**Screening films that contain selenium by minimum direct gap**

Among 14 films that contain selenium, we look for a minimum direct gap of 2.07 eV with a tolerance of 0.05 eV. The minimum direct gap of each candidate is calculated with PBEsol in Quantum ESPRESSO, one at a time. Earlier calculations give the mean nearest-neighbour distance of each candidate, as listed below.

| candidate | crystal structure | film | mean nearest-neighbour distance (Å) |
|---|---|---|---|
| CdPbSe2(10-10) | P6_3mc | 7.3 Å | 2.678 |
| HgCdSe2(11-20) | P3m1 | 4.3 Å | 2.555 |
| Sb4Te3Se3(010) | C2/m | 8.3 Å | 2.676 |
| Cd5Se4S(100) | Immm | 3.9 Å | 2.552 |
| Hg5Te3Se2(11-20) | R3m | 9.0 Å | 2.671 |
| Zn5TeSe3S(010) | Imm2 | 6.0 Å | 2.386 |
| Cd2HgTe2Se(11-20) | P3m1 | 4.5 Å | 2.662 |
| Zn4CdSeS4(11-20) | R3m | 7.8 Å | 2.306 |
| In2CdSe4(101) | I-42m | 15.5 Å | 2.565 |
| ZnCdSe2(11-20) | P3m1 | 6.2 Å | 2.449 |
| CdHgTeSe(11-20) | – | 9 Å, Se at the surface | 2.665 |
| ZnCdHgSe3(11-20) | P3m1 | 6.3 Å | 2.504 |
| Zn2TeSe(11-20) | R3m | 8.3 Å | 2.449 |
| Hg2SeS(110) | Pmc2_1 | 3.7 Å | 2.496 |

For films that contain selenium, earlier results give a useful rule: when the mean nearest-neighbour distance is larger, the minimum direct gap is mostly smaller. The choice below follows this rule.

The first calculation is for In2CdSe4(101) and gives 0.83 eV. The value is short of the target, so a crystal with a smaller mean nearest-neighbour distance comes next. For Zn4CdSeS4(11-20), with 2.306 Å, the result is 2.08 eV. The result lies within the tolerance around the target, which makes this crystal the answer to the search.